The task is to find the share of S replaced by Se at which MgCdS2 (P3m1) has a lattice parameter c of 6.7278 Å. A deviation of 0.0200 Å is allowed. Each run uses PBEsol in the unnamed plane-wave code. The runs are limited to 0, 25, 50, 75 and 100 %.

At 100 %, the first run gives 6.9004 Å.

The first run sits at one end of the available settings. Its value is too high. Settings on one side remain to be tried. Next comes 75 %, with a result of 6.8162 Å.

Draw a straight line through the last two results. It meets the target near 49 %. The closest setting we can use is 50 %, which gives 6.7320 Å.

The value lies within the tolerance. We stop after three runs.